The task is to find one of 11 crystals with the fcc structure whose elastic constant C12 is 127 GPa, within 9 GPa. The elastic constant C12 is obtained from calculations with PET-OMat-S in UPET, made for a single candidate at a time.

The volume per atom of each candidate is already known from earlier calculations and is listed in the following table.

\begin{tabular}{lr}
\hline
candidate & volume per atom (Å³) \\
\hline
Au & 17.9 \\
Pt & 15.6 \\
Rb & 91.4 \\
Ti & 17.2 \\
Co & 10.9 \\
Re & 15.1 \\
Mn & 11.2 \\
Er & 30.4 \\
La & 36.6 \\
Bi & 31.2 \\
Ag & 17.9 \\
\hline
\end{tabular}

Earlier results for crystals with the fcc structure show that those with a larger volume per atom mostly have a lower elastic constant C12. This guides the choice among the candidates.

1. We begin with La, for which the calculation gives 17 GPa.
2. Since the result falls short of the target, we turn to a smaller volume per atom and take Co, with 10.9 Å³, which gives 133 GPa.

The value lies within the tolerance, so this is the crystal the search was meant to find.